# Finding the share of F replaced by Cl that gives SrF2 (fluorite) a wanted density

This section searches for the share of F replaced by Cl that brings the density of SrF2 (fluorite) to 3.34 g/cm³, within 0.03 g/cm³. All runs use LDA in Quantum ESPRESSO 7.5. For this question, the available settings are 0, 25, 50, 87.5 and 100 %, and we cannot compute any values in between.

At 0 %, our first run yields 4.59 g/cm³.
I start at one end of the range, and the result is too high. This leaves settings on one side only. With 25 %, the value becomes 4.01 g/cm³.
We fit a straight line to the last two runs and find the target at roughly 54 %. Running at 50 %, the nearest available setting, gives 3.71 g/cm³.
A linear estimate from the last two points puts the target at about 81 %. The closest setting available is 87.5 %, and it yields 3.43 g/cm³.
The last two runs suggest, by a straight line, that the target lies at about 100 %. We therefore run at 100 %, the closest available choice, and get 3.35 g/cm³.
The result falls within the tolerance, so no further run is needed.